Objective: find the share of Y replaced by Sc at which the Debye temperature of YSb (rock salt) reaches 279 K, within 1 K. Method: PET-OMAD-S calculations in UPET 0.3.1. The accessible settings are limited to 0, 25, 50, 75 and 100 %.

A first calculation at 0 % returns 261 K.

First run at an extreme setting: value too low. Remaining settings are all on one side. Next run: 25 %, result 262 K.

Continuing in the same direction, the run at 50 % gives 271 K.

From a straight line through the two latest results, the target falls at roughly 72 %. The closest available setting is 75 %. It yields 279 K.

The result meets the target of 279 K within tolerance. The search ends after four runs.